We wanted to find the thickness of a film with (11-20) faces at which CdTe (wurtzite) had an ionisation energy of 5.94 eV, give or take 0.01 eV. For that we ran HSE06@PBE in GPAW. We did not relax the structures in these runs. That had been done beforehand with PBE. Only the settings 7, 9.3, 11.7 and 14 Å are admissible for the calculations.

The first run, at 14 Å, gave 5.78 eV. That first run, at the outermost setting, gave a value that was too low. Nothing lay past it, so we went the other way to 9.3 Å, and the result was 5.87 eV.

The last change helped but fell short, so the next run went further, at 7 Å, and gave 5.93 eV. So we had hit the target within the tolerance and stopped.